Locating a target uniaxial stress for Ag3Sb (Pmm2) by varying the strain along [001] under uniaxial stress

At what strain along [001] under uniaxial stress does the uniaxial stress of Ag3Sb (Pmm2) come to −0.53 GPa, within a tolerance of 0.10 GPa? This is settled by calculations at the PBEsol level in VASP 6.6.1. Calculations are, however, available only at -2, -1, +1 and +2 %, so the answer must be drawn from these settings alone.

We begin at +2 %, which gives 1.15 GPa. −1 % is the setting taken next. The reasoning is straightforward: the value is at present too high, and more stretching needs more tensile stress. At −1 % the calculation gives −0.56 GPa. The result lies within the tolerance, so no further runs are needed.